# The uniaxial stress of CdTe (zinc blende) as a function of strain along [111] under uniaxial stress

The question for CdTe (zinc blende) is at which strain along [111] under uniaxial stress its uniaxial stress reaches -0.5 GPa, within 0.1 GPa. We answer it with PBE calculations in the unnamed plane-wave code. The calculations can only be run at the following settings: -1, -0.5, +0.5 and +1 %.

We start at -0.5 % and obtain -0.2 GPa. Our current result is too high. We know from physics that more stretching needs more tensile stress. This points to -1 % as the next setting, and the calculation gives -0.5 GPa. This is within the tolerance of the target, so the search ends here.